The question is which of 12 crystals of three elements has a band gap of 1.23 eV, to within 0.05 eV. The band gap is calculated for one candidate at a time with HSE06 in PySCF. The geometries used here come from an earlier relaxation with r2SCAN+D3(BJ). The mean atomic mass of every candidate is already known and is listed below.

| candidate | structure | mean atomic mass (u) |
|---|---|---|
| BiSbTe3 | R3m | 142.71 |
| In2Se2S | P-3m1 | 83.93 |
| InCuI4 | C2/m | 114.33 |
| HfSnS4 | P3m1 | 70.91 |
| GeSeS | P3m1 | 61.22 |
| Hf2Se3S | P3m1 | 104.33 |
| WTeSe | P-3m1 | 130.14 |
| Sb2Te2Se | R3m | 115.54 |
| ZrSnS4 | P3m1 | 56.36 |
| TiSnS4 | P3m1 | 49.14 |
| La2GeCl2 | R-3m | 84.27 |
| MoTeSe | P-3m1 | 100.84 |

For crystals of three elements, earlier data show a smaller band gap mostly accompanying a higher mean atomic mass. That trend informs which candidate comes next.

A first run on BiSbTe3 returns a band gap of 0.57 eV.

Below target, hence a candidate with a lower mean atomic mass: Hf2Se3S, with 104.33 u, giving 1.25 eV.

This crystal is the one sought, and the search ends.